The aim was to find the biaxial strain in the (11-20) plane at which the volume per atom of TaCu3Se3S (R3m) reached 21.555 Å³, within 0.020 Å³. This was answered with PET-OMAD-S calculations in UPET 0.3.1. The set of settings was fixed in advance at 0, +0.5, +1 and +1.5 %, so runs could be made at these values only.

The run at 0 % came first and gave 21.406 Å³. The result up to this point was too low, and stretching a crystal usually gives it more volume. The search therefore went on with +1 %, which gave 21.694 Å³. A straight line through the last two runs reached the target at about +0.52 %. The nearest setting available, +0.5 %, gave 21.551 Å³. The result fell within the tolerance, and no further runs were needed.